The aim here is to find the thickness of a hydrogen-capped film with (001) faces at which Sn (diamond) has an ionisation energy of 4.7 eV, give or take 0.1 eV, using calculations with PBE+D3(BJ) in CP2K 2026.2. The crystal structures had already been relaxed with PBEsol before these calculations were made. The calculations can only be run at a fixed set of settings, however: 6.5, 9.8, 13.1 and 16.4 Å.

Starting at 16.4 Å, we obtain 4.4 eV. The search began at an extreme setting, and the result came out too low. That leaves settings on one side only. Trying 9.8 Å next gives 4.7 eV. This falls within the tolerance of the target, and the search ends after two runs.